The search ran over 12 crystals that contain cobalt, looking for a mean nearest-neighbour distance of 2.287 Å within 0.010 Å. Candidates were calculated one after another with PBEsol in VASP. For every candidate the mean atomic mass was on hand from the start, listed in the table below.

| candidate | structure | mean atomic mass (u) |
|---|---|---|
| In2CoAu | P3m1 | 121.39 |
| Co3W | Cu3Au type | 90.16 |
| Co4Ni2PtIrSi8 | Cm | 60.32 |
| HfTaCo4Ge4 | Cmmm | 88.57 |
| Co5W2Mo | Cmmm | 94.79 |
| Co3PtSi4 | Amm2 | 60.53 |
| MnCoAs4 | P2/m | 68.93 |
| CoNi2RuSi8 | R3m | 41.84 |
| Ta5NbCo2S12 | P321 | 75.01 |
| CoRhAs | P-62m | 78.92 |
| CoPtSi2 | Pm | 77.55 |
| LuYCo6B4 | P6/mmm | 55.06 |

We relied on a trend from earlier results for crystals that contain cobalt: a higher mean atomic mass mostly came with a larger mean nearest-neighbour distance.

We started with Ta5NbCo2S12, which gave 2.333 Å. Since the result was above the target, we moved to a lower mean atomic mass and took Co3PtSi4 (60.53 u), which gave 2.336 Å. For Co3PtSi4 the value went the wrong way, which showed that mean atomic mass did not tell the whole story. The search continued. To bring the value down, the next pick had a lower mean atomic mass. It was LuYCo6B4, whose mean atomic mass was 55.06 u, and the result was 2.184 Å. A straight line through the last two results put the target at a mean atomic mass of about 58.77 u. Of the crystals left, Co4Ni2PtIrSi8 came nearest, with 60.32 u, and it gave 2.280 Å. That result met the target, and we were done after four runs.